# The biaxial strain in the (010) plane at which CoIr (Pm) reaches a desired volume per atom

We look for the biaxial strain in the (010) plane that brings the volume per atom of CoIr (Pm) to 12.51 Å³, within 0.03 Å³, using PET-OMat-S calculations in UPET. Each candidate setting must come from this list: -3, -2, -1 and 0 %.

At 0 %, the calculation returns 12.92 Å³.

The value so far is too high. Since stretching a crystal usually gives it more volume, the next run moves to -2 %, which gives 12.52 Å³. That is within the tolerance, so the search stops here.